# Search for a chosen electron affinity among films that contain copper

Which of 12 films that contain copper has an electron affinity of 2.4 eV, within 0.1 eV? The electron affinity is calculated for one candidate at a time, with HSE06 in VASP. All structures were first relaxed with PBEsol. The values were then calculated on these structures.

The following table shows the band gap for each candidate, taken from earlier calculations.

```
candidate           crystal structure                     film  band gap (eV)
GaCuSe2(110)                    I-42d                    4.0 Å           2.85
GaCuTe2(110)                    I-42d                    8.5 Å           1.60
TlCuSe2(110)                    I-42d                    8.3 Å           0.76
CuH(11-20)                   wurtzite                    8.5 Å           1.76
Cu2GeS3(010)                       Cc                   16.7 Å           1.41
Sc2AlCu3O6(11-20)                   –  10 Å, Al at the surface           3.61
Sc2InCu3O6(11-20)                   –  10 Å, In at the surface           2.04
Ga2InCuO4(11-20)                P-6m2                    4.5 Å           0.95
In2CuPS2(100)                   I-4m2                    4.0 Å           1.89
Ga2Cu2Te3Se(110)                    –   8 Å, Se at the surface           1.73
Cu2O(111)                       Pn-3m                    9.7 Å           1.92
CsRb3CuIrC4(11-20)               P3m1                   10.9 Å           0.99
```

Among films that contain copper, a larger band gap mostly goes with a smaller electron affinity, according to earlier results. The search made use of this.

The first candidate is CuH(11-20). Its electron affinity is 3.5 eV.

The value is too high. The search moves to a larger band gap. GaCuSe2(110), with 2.85 eV, gives 3.4 eV.

This exceeds the target. Sc2AlCu3O6(11-20) is chosen next, since its band gap of 3.61 eV is larger. The result is 2.4 eV.

The crystal meets the condition. The search took three runs.